**Adjusting biaxial strain in the (001) plane in CsF (rock salt) until the minimum direct gap matches the target**

I am searching for the biaxial strain in the (001) plane that brings the minimum direct gap of CsF (rock salt) to 5.571 eV, within 0.005 eV. Each run is a PBEsol calculation in Quantum ESPRESSO. For this, I am restricted to runs at 0, +0.75, +1.5 and +2.25 %.

Starting at 0 %, I get 5.638 eV. My starting point was already at the end of the range, and the result there was too high. That leaves only one direction to go, so the next run was +0.75 %, which gave 5.604 eV. The last two runs, joined by a straight line, point to about +1.48 %. The closest I can take is +1.5 %, which gives 5.573 eV. That matches 5.571 eV within tolerance. Done.